## Crystals that contain indium: locating a target effective hole mass

The task is to find a crystal with an effective hole mass of 1.8 mₑ, within 0.1 mₑ, among 9 crystals that contain indium. The effective hole mass of each candidate is computed separately with AM05 in VASP 6.6.1. These calculations start from structures relaxed with PBEsol. From earlier calculations, the candidates have the following minimum direct gap:

```
candidate	minimum direct gap (eV)
Ga4InAs2P3 (R3m)	0.82
NaInRe2O8 (I-4)	1.95
ScAlGa4In2Se12 (P1)	0.86
AlGa2In3P6 (C2)	1.26
AlInB2P4 (Amm2)	0.33
AlInO3 (R3c)	2.50
YSc2InN4 (P2/m)	0.69
Sc4InN5 (I4/m)	1.43
Ga3In2P5 (R3m)	0.85
```

In earlier results for crystals that contain indium, crystals with a larger minimum direct gap mostly have a larger effective hole mass. This rule, which applies to crystals that contain indium, directs the search.

The first candidate is AlInO3. Its effective hole mass comes out as 2.8 mₑ. This result is too high. A crystal with a smaller minimum direct gap is tried next. That is NaInRe2O8, with a minimum direct gap of 1.95 eV. It gives 1.8 mₑ. This crystal is the one sought, and the search ends.